### A target volume per atom among crystals that contain zirconium

The aim of this search is to find which of 14 crystals that contain zirconium has a volume per atom of 18.609 Å³, within 0.300 Å³. The volume per atom is calculated with SevenNet-0 in SevenNet for one candidate at a time. The table below lists the candidates together with their mean atomic mass, which is already known.

```
candidate    structure  mean atomic mass (u)
Cs2ZrI6          Fm-3m                124.27
Zr3HfNb2Zn6       Cmm2                 85.85
ZrTaCN             R3m                 74.55
ZrHf2GeO8         Amm2                 54.07
CaZrNbPbO6       F-43m                 52.74
ZrHfWMo3           R3m                123.57
ZrS             P4/nmm                 61.64
ZrSi5N8             Pm                 24.55
ZrHfCd2O6       P4/mmm                 59.05
Zr3Ni2PdSi3       P3m1                 64.64
ZrHf2MoC4         C2/m                 74.02
ZrSn3C4          P-43m                 61.92
ZrHf2SiO8          R3m                 50.36
ZrSiO4           P-4m2                 30.55
```

Earlier results suggest a useful rule for crystals that contain zirconium: where the mean atomic mass is higher, the volume per atom is mostly larger as well. The search followed this rule in choosing candidates.

As a starting point, ZrHfCd2O6 is calculated, giving a volume per atom of 14.045 Å³.

This is too low, so a crystal with a higher mean atomic mass is tried next: ZrHf2MoC4, whose mean atomic mass is 74.02 u. It gives 12.114 Å³.

Against the rule of thumb, ZrHf2MoC4 lies further from the target than the previous candidate. Evidently the mean atomic mass is not all that counts, and further candidates are considered. Since the result lies below the target, the next candidate should have a higher mean atomic mass. This is Zr3HfNb2Zn6, with 85.85 u, and its calculation gives 18.132 Å³.

The value falls short of the target, and the search therefore moves to a higher mean atomic mass. For ZrHfWMo3, with a mean atomic mass of 123.57 u, the result is 18.409 Å³.

Since this lies within the tolerance, the crystal in question is the one sought, and the search stops after four runs.